Target: a formation energy of -2.9032 eV/atom (tolerance 0.1000 eV/atom) among 10 crystals of space group P-42_1m. I run PBEsol in Quantum ESPRESSO on one candidate after another. From earlier calculations I already have the volume per atom of each candidate:

```
candidate	volume per atom (Å³)
La2Si3N4O3	12.84
MgTa2O6	11.54
GeSnSe4	25.23
HfVO4	11.00
GeSnS4	21.37
HfTiO4	11.39
Cu3Se2	16.68
Ta2PdO6	11.90
WO3	13.96
HfSiO4	10.07
```

In earlier results for crystals of space group P-42_1m, volumes per atom and formation energies mostly rise together, a larger volume per atom with a higher formation energy. That guides which candidate I try.

1. First candidate: Cu3Se2. Its formation energy comes out as -0.1284 eV/atom.
2. Above target, so I go to HfSiO4, with a smaller volume per atom of 10.07 Å³, and get -3.0570 eV/atom.
3. A straight line through the last two results puts the target at a volume per atom of about 10.42 Å³. Of the candidates left, HfVO4 is nearest (11.00 Å³), and it gives -2.9589 eV/atom.

This is the crystal sought. Search finished after three runs.